Our aim is a mean nearest-neighbour distance of 2.19 Å for AlGa4P4N (R3m), within 0.01 Å, by choosing the biaxial strain in the (0001) plane. We find the right setting through rMS-RPBEl calculations done with VASP. We are restricted here to a fixed set of settings, namely -4.5, -3, -1.5 and 0 %.

At -1.5 %, the first calculation yields 2.22 Å. The result is too high. Physics helps with the next choice here: stretching a crystal usually moves its atoms apart. Following this, we move to -3 %, which gives 2.21 Å. The last step went the right way but not far enough, so we go further, to -4.5 %. This gives 2.19 Å. That lies close enough to the target of 2.19 Å, and the search is complete after three runs.